We look for the thickness of a film with (110) faces that brings the minimum direct gap of SnS (Pnma) to 1.132 eV, within 0.003 eV, using PBE calculations in Quantum ESPRESSO 7.5. Only the settings 3.8, 5.7, 7.6 and 9.5 Å are available for calculation.

The first run, at 3.8 Å, gives 1.142 eV.

The search starts at an extreme setting, and the value there is too high. That leaves only one direction to go. Setting 5.7 Å comes next and yields 1.131 eV. That meets the target of 1.132 eV within the tolerance, so no further runs are needed.